This part of the data set records a search for the strain along [010] under uniaxial stress that brings the transverse strain of W4Se5S3 (Cm) to 0.29 %, to within 0.03 %, using calculations with r2SCAN+D3(BJ) in VASP 6.6.1. Because runs are possible only at -1.5, -0.75, +0.75 and +1.5 %, any setting outside this list lies beyond what the data set can address.

The first run, at +0.75 %, gives -0.14 %. The result up to here was too low. Given that a crystal that is stretched in one direction usually shrinks across it, the appropriate next setting was -1.5 %, and it gave 0.28 %. As this lies within the tolerance of the target, the search ended at this point.